Calculations with PBEsol in VASP were run on one candidate at a time to find which of 11 crystals of space group R3 had a density of 2.449 g/cm³, within 0.200 g/cm³. The candidates and their known mean atomic mass were as follows.

| candidate | mean atomic mass (u) |
|---|---|
| Li7TiO6 | 13.75 |
| Co3Ni3Pd | 65.61 |
| V3NiSi4 | 40.48 |
| ZrMn2GeO6 | 36.97 |
| TiFe2BiO6 | 46.45 |
| Ni3IrSi3Ge | 65.65 |
| Sc2AlInS6 | 42.41 |
| Fe3RuC4 | 39.58 |
| LiCuBi2S6 | 68.08 |
| AlInSn2O6 | 47.52 |
| NaLiGeTeO6 | 32.62 |

Among crystals of space group R3, a higher mean atomic mass had mostly gone with a higher density in earlier results, and the choice was guided by this.

1. TiFe2BiO6 was calculated first and gave 6.718 g/cm³.
2. Being too high, the value called for a crystal with a lower mean atomic mass. Li7TiO6, at 13.75 u, was chosen and gave 2.574 g/cm³.

This crystal was accepted as the one sought, which ended the search.